For In2Si2O7 (C2/m), what biaxial strain in the (001) plane gives a mean nearest-neighbour distance of 1.7283 Å within 0.0005 Å? Calculations with PBEsol, done in VASP, will tell us. Keep in mind that the search is limited to the settings -1, 0, +1 and +2 %, because runs can only be carried out at these.

At 0 %, the starting point, the calculation yields 1.7240 Å. The result so far is too low. Since stretching a crystal usually moves its atoms apart, the next setting should lie on the side that corrects this, so we ran +1 %, which gave 1.7267 Å. From a linear estimate based on the last two runs, about +1.6 % should reach the target. The closest setting available is +2 %, giving 1.7294 Å. The search ends without a setting that meets the target. The target of 1.7283 Å lies between the results for +1 % and +2 %, which are neighbouring settings, but neither result is within the tolerance. The closer of the two is +2 %, with 1.7294 Å. A straight line between the two results reaches the target at about +1.6 %.